This section searches 16 crystals of three elements for an effective electron mass of 0.74 mₑ, with a tolerance of 0.04 mₑ. The effective electron mass of each candidate is computed in turn with GPAW at the r2SCAN level. The calculations used crystal structures relaxed with PBEsol. For each candidate, the minimum direct gap is already known from earlier calculations and is shown in the table.

```json
[
  {"candidate": "GaInN2", "structure": "I-42d", "minimum direct gap (eV)": 0.86},
  {"candidate": "Li2GeO3", "structure": "Cmc2_1", "minimum direct gap (eV)": 4.48},
  {"candidate": "Si3CO8", "structure": "C2", "minimum direct gap (eV)": 6.70},
  {"candidate": "GaInO3", "structure": "R3m", "minimum direct gap (eV)": 1.24},
  {"candidate": "AlGa2N3", "structure": "R3", "minimum direct gap (eV)": 3.24},
  {"candidate": "Ga5InP6", "structure": "Pmm2", "minimum direct gap (eV)": 1.78},
  {"candidate": "K2SnF6", "structure": "P-3", "minimum direct gap (eV)": 6.31},
  {"candidate": "GaBP2", "structure": "R3m", "minimum direct gap (eV)": 1.52},
  {"candidate": "LuTaO4", "structure": "P2/c", "minimum direct gap (eV)": 4.88},
  {"candidate": "Ga5In3N8", "structure": "Pm", "minimum direct gap (eV)": 1.22},
  {"candidate": "Ca4Te3Se", "structure": "Pm-3m", "minimum direct gap (eV)": 1.98},
  {"candidate": "Ga3In2As5", "structure": "C2", "minimum direct gap (eV)": 0.60},
  {"candidate": "VInO4", "structure": "I4_1/a", "minimum direct gap (eV)": 2.12},
  {"candidate": "HfGeO4", "structure": "Cmmm", "minimum direct gap (eV)": 2.22},
  {"candidate": "LiScO2", "structure": "I4_1/amd", "minimum direct gap (eV)": 4.55},
  {"candidate": "AlGaS3", "structure": "Pmn2_1", "minimum direct gap (eV)": 1.99}
]
```

Earlier results for crystals of three elements show that those with a larger minimum direct gap mostly have a larger effective electron mass. This was used to guide the choice. Starting with Ca4Te3Se, the calculated effective electron mass is 0.35 mₑ. Since the value is too low, the next candidate should have a larger minimum direct gap. AlGa2N3 (3.24 eV) is chosen and gives 0.24 mₑ. The result for AlGa2N3 moved away from the target, against the rule of thumb. The minimum direct gap therefore does not determine the result alone. Since the value is too low, the next candidate should have a larger minimum direct gap. LuTaO4 (4.88 eV) is chosen and gives 1.99 mₑ. The result is too high, so a crystal with a smaller minimum direct gap is chosen next: Li2GeO3, with 4.48 eV. It gives 0.53 mₑ. A straight line through the last two results puts the target at a minimum direct gap of about 4.54 eV. Of the candidates left, LiScO2 comes nearest, with 4.55 eV, and it gives 0.72 mₑ. Since the result agrees with 0.74 mₑ, this crystal is the one that was looked for.